The task here is to pick out, from 10 point defects in crystals that contain indium, one with a change in volume per atom of 1.12 % to within 0.10 %. The change in volume per atom is calculated one crystal after another, using N12 in VASP.

Here is the distance to the site's neighbours for each candidate, taken from earlier calculations.

```
candidate    crystal structure                      defect  mean distance to neighbours (Å)
In2O3                     R-3c                    6.25% Au                             2.22
TaInO4                    P2/c  Zn-doped, cell of 24 atoms                             2.13
Ti2InN                P6_3/mmc   B-doped, cell of 32 atoms                             2.14
CuInS2                   P-4m2  Br-doped, cell of 32 atoms                             2.79
Al5InSb3As3               P3m1  Pb-doped, cell of 48 atoms                             2.75
InAgO2                    R-3m  Hg-doped, cell of 28 atoms                             2.34
ScInSe2                    R3m  Br-doped, cell of 28 atoms                             2.78
InAs               zinc blende  Sr-doped, cell of 32 atoms                             2.92
In2Pt             antifluorite                     2.5% Ga                             2.64
InAgSe2                   R-3m  Hg-doped, cell of 28 atoms                             2.86
```

Earlier results for point defects in crystals that contain indium show that those with a larger distance to the site's neighbours mostly have a larger change in volume per atom as well. That guides which candidate to try.

Sr-doped InAs goes first and comes out at 2.50 %.

Too high. Going to a smaller distance to the site's neighbours, I picked In2Pt with 2.5% Ga (2.64 Å), which gives −0.40 %.

A straight line through the last two results puts the target at a distance to the site's neighbours of about 2.79 Å. Among the remaining candidates, Br-doped CuInS2 comes nearest, at 2.79 Å. It gives 3.04 %.

A linear estimate from the two most recent results suggests a distance to the site's neighbours of approximately 2.71 Å. The nearest remaining candidate is Pb-doped Al5InSb3As3, with 2.75 Å, which yields 1.07 %.

That is the one. Finished after four runs.